Using PET-OMat-S in UPET, I searched for the strain along [001] under uniaxial stress at which SrNbO3 (cubic perovskite) has a mean nearest-neighbour distance of 2.2144 Å, within 0.0001 Å. Settings other than -1, 0, +1 and +2 % could not be run, so only those values are covered.

First try: 0 %, which gives 2.2140 Å.
So far the result is too low, and stretching a crystal usually moves its atoms apart. That points to +2 %, and running it gave 2.2144 Å.
That is within tolerance of the target, so the search stops here.